This entry searches 10 crystals that contain palladium for a Debye temperature of 366 K, allowing a deviation of 2 K. Each candidate is calculated separately with EAM in LAMMPS 22 Jul 2025. Listed below is the volume per atom of each candidate, as found in earlier calculations.

```
candidate    structure  volume per atom (Å³)
FeCo4Pd             Cm                11.874
Fe3Pd2          I4/mmm                12.748
FeCoNi8PdPt         Pm                11.514
NiPd         NiAs type                13.213
Co2Ni2Pd3Pt       Amm2                12.994
CoNiPdPt          Pmmm                12.864
FePd4             R-3m                14.173
FeCoPd2         P4/mmm                13.260
Fe2Co5Pd3         P3m1                12.504
Co3PdPt2          P3m1                13.183
```

The choice follows a trend seen in earlier results for crystals that contain palladium, in which a larger volume per atom mostly goes with a lower Debye temperature.

The first candidate is NiPd, for which the Debye temperature comes out as 289 K.

This is too low, so a crystal with a smaller volume per atom is taken next: FeCoNi8PdPt, whose volume per atom is 11.514 Å³. It gives 365 K.

This crystal is the one sought, and the search concludes after two runs.